### The maximum zone-centre phonon frequency without LO shift of crystals that contain sulfur and a search for a target value

We look for a maximum zone-centre phonon frequency without LO shift of 235 cm⁻¹, within 10 cm⁻¹, among 9 crystals that contain sulfur. The maximum zone-centre phonon frequency without LO shift is calculated with MACE-MPA-0 in MACE, one candidate at a time. We do not need to calculate the mean atomic mass. It is known for all candidates:

```
candidate          mean atomic mass (u)
Sr2TaS2O2 (Imm2)                  64.62
In4TeSe2S (Cm)                    97.11
Pb2SeS (R-3m)                    131.36
Hf2TeS3 (Ima2)                    96.79
CaTiSO2 (P3m1)                    30.40
MgGeS3 (R-3)                      38.62
Ni4Sb3S5 (R3)                     63.36
ZnPb2Se2S (I-4m2)                111.63
AuBS2 (I-42d)                     67.97
```

To choose, we use what earlier results show for crystals that contain sulfur. Those with a higher mean atomic mass mostly have a lower maximum zone-centre phonon frequency without LO shift.

First candidate: CaTiSO2. Its maximum zone-centre phonon frequency without LO shift is 574 cm⁻¹. That is too high. So next we pick a crystal with a higher mean atomic mass: ZnPb2Se2S, at 111.63 u. It gives 220 cm⁻¹. Draw a straight line through the last two results. It reaches the target near a mean atomic mass of 108.19 u. The closest remaining candidate is In4TeSe2S (97.11 u), and it gives 285 cm⁻¹. After three runs, the search stops here without a match. The results so far, read together with the rule that guided the search, put the wanted mean atomic mass between 97.11 u and 111.63 u. None of the untried candidates falls in that range. The closest result was for ZnPb2Se2S, at 220 cm⁻¹.